# Searching crystals of two elements for a given band gap

Let's find a crystal among 13 crystals of two elements whose band gap is 6.06 eV, within 0.20 eV. We run VASP 6.6.1 with TPSS on one candidate at a time. One thing to keep in mind is that the structures were relaxed with PBE before these calculations were done.

For every candidate we already know the mean atomic mass, listed below.

```
candidate          mean atomic mass (u)
NiSb (NiAs type)                     90
Al2Mo (I4/mmm)                       50
TaC (rock salt)                      96
SiO2 (P3_121)                        20
Si7Ge (P-43m)                        34
AlN (wurtzite)                       20
Ta2O5 (Cmmm)                         63
HfO2 (rutile)                        70
Al6Re (Cmcm)                         50
V2S5 (Cmmm)                          37
WO2 (rutile)                         72
ZnO (zinc blende)                    41
SiO2 (C2/c)                          20
```

Earlier results for crystals of two elements show that those with a higher mean atomic mass mostly have a smaller band gap, and we use this to guide the choice.

First up is Al6Re, with a band gap of 0.00 eV. With the value below the target, SiO2 (P3_121) is tried next for its lower mean atomic mass of 20 u. The result is 6.01 eV. This is the crystal we were looking for, so the search ends here.